# Worked example: which pressure yields the wanted band gap for WMoO6 (Cmm2)

Our target is a band gap of 2.691 eV for WMoO6 (Cmm2), with a tolerance of 0.007 eV. The quantity to vary is the pressure. Calculations are done with HSE06@PBE in GPAW. The crystal structures were relaxed beforehand with PBE. The calculations are limited to the settings 0, 3, 6 and 9 GPa.

Start with a run at 0 GPa. This gives 2.740 eV.

The first setting lies at the end of the range. Its value is too high. So the search continues on the one side that is left, with 3 GPa. This gives 2.690 eV.

The value matches the target within the tolerance. The search is complete after two runs.

If we interpolate between the runs, the exact value 2.691 eV lies at roughly 2.94 GPa.